The question was which of 12 tin vacancies in crystals that contain carbon had a defect formation energy of 4.321 eV, within 0.100 eV. We calculated the defect formation energy one candidate at a time, with PBEsol in GPAW 26.7.0.

We started from earlier results. The table gives the maximum shift of a host atom for each candidate.

```
candidate	crystal structure	defect	max. shift of a host atom (Å)
Si4Ge3Sn2C3	P3m1	Sn vacancy (4-fold site), cell of 35 atoms	0.294
Ge6SnC	P3m1	Sn vacancy, cell of 31 atoms	0.580
Si4GeSn2C5	P3m1	Sn vacancy (site 2 of 2), cell of 35 atoms	0.547
Si5Sn2C	Cmm2	Sn vacancy, cell of 31 atoms	0.618
Si2Ge2SnC	P3m1	Sn vacancy, cell of 23 atoms	0.449
Si2GeSnC2	I-4m2	Sn vacancy, cell of 29 atoms	0.146
SnGeSiC	P3m1	Sn vacancy, cell of 35 atoms	0.458
SiSnC2	P3m1	Sn vacancy (site 2 of 2), cell of 31 atoms	0.077
Si7Sn2C	Cm	Sn vacancy (site 2 of 2), cell of 29 atoms	1.308
Si5Ge4Sn3C4	P3m1	Sn vacancy (next to 3 C), cell of 47 atoms	2.400
Si4SnC5	R3m	Sn vacancy, cell of 39 atoms	0.161
Ge2Sn3C	P3m1	Sn vacancy (next to 1 C), cell of 23 atoms	0.733
```

Among tin vacancies in crystals that contain carbon, a larger maximum shift of a host atom had mostly gone with a lower defect formation energy in earlier results. We used this to choose.

1. The first candidate was the Sn vacancy in Ge6SnC. Its defect formation energy came out as 3.363 eV.
2. The result was below the target. We chose the Sn vacancy in Si4SnC5, whose maximum shift of a host atom was smaller at 0.161 Å. It gave 4.355 eV.

That was within the tolerance, so this crystal was the one sought. No more crystals were tried.